We search 12 crystals of space group C2/m that contain aluminium for a formation energy of -0.4413 eV/atom, within 0.1000 eV/atom, calculating one candidate after another with MACE-MPA-0 in MACE 0.3.16.

Earlier calculations give the mean nearest-neighbour distance of each candidate. The table below lists them.

```
candidate   mean nearest-neighbour distance (Å)
Al2GaAg3O6                                1.999
Al3CoNiPt                                 2.495
Al4Cu                                     2.663
VMnAlB2                                   2.029
ZnAl4CdO8                                 1.888
YAl3O6                                    1.847
TiAl6W                                    2.640
Al6CuRu2                                  2.585
AlIn2Cu3O6                                1.928
TiNbAl6                                   2.675
Sc3AlGa2N6                                2.105
Al6Ag                                     2.819
```

In earlier results for crystals of space group C2/m that contain aluminium, the formation energy was mostly higher where the mean nearest-neighbour distance was larger. This tells us which candidate to try next. The first calculation, for Al4Cu, gives a formation energy of -0.0291 eV/atom. That is too high, so the next pick has a smaller mean nearest-neighbour distance: Al3CoNiPt, at 2.495 Å. It gives -0.7152 eV/atom. A linear estimate through the last two points suggests a mean nearest-neighbour distance near 2.562 Å. Al6CuRu2, with 2.585 Å, is the nearest candidate left, and it gives -0.4662 eV/atom. The search stops with this crystal, since it is the one we were looking for.